The question is which of 11 films with (110) faces that contain silicon has a work function of 2.90 eV. A tolerance of 0.05 eV is allowed. Each candidate is calculated one at a time with PBEsol in Quantum ESPRESSO.

The table gives the mean nearest-neighbour distance for each candidate. These values come from earlier calculations.

\begin{tabular}{lrrr}
\hline
candidate & crystal structure & film & mean nearest-neighbour distance (Å) \\
\hline
LaNi2SiGe(110) & I4mm & 6.2 Å & 2.413 \\
TiNbSi4(110) & F222 & 8.3 Å & 2.492 \\
ZrSi(110) & Cmcm & 7.0 Å & 2.553 \\
NiPtSiGe(110) & P4mm & 7.1 Å & 2.358 \\
TiVSi4(110) & F222 & 4.0 Å & 2.482 \\
HfTiSi4(110) & F222 & 8.5 Å & 2.530 \\
NiIrSi2(110) & Pmm2 & 6.7 Å & 2.323 \\
CoNiSiGe(110) & Pmm2 & 4.4 Å & 2.329 \\
Mn3Si(110) & Fm-3m & 7.9 Å & 2.383 \\
CoSi2(110) & P4/mmm & 3.8 Å & 2.283 \\
CoRuSi2(110) & P4/mmm & 6.1 Å & 2.374 \\
\hline
\end{tabular}

Earlier results for films with (110) faces that contain silicon show a pattern. Those with a larger mean nearest-neighbour distance mostly have a smaller work function. This guides the choice. The search begins with LaNi2SiGe(110). It gives 3.80 eV. Too high. The next candidate needs a larger mean nearest-neighbour distance. We take HfTiSi4(110), at 2.530 Å. The result is 4.17 eV. HfTiSi4(110) did not behave as expected. Its value moved away from the target. The mean nearest-neighbour distance alone does not decide the result. We continue. Since the result is too high, ZrSi(110) comes next. Its mean nearest-neighbour distance of 2.553 Å is larger. The calculation gives 2.87 eV. The result meets 2.90 eV. So this crystal is the answer.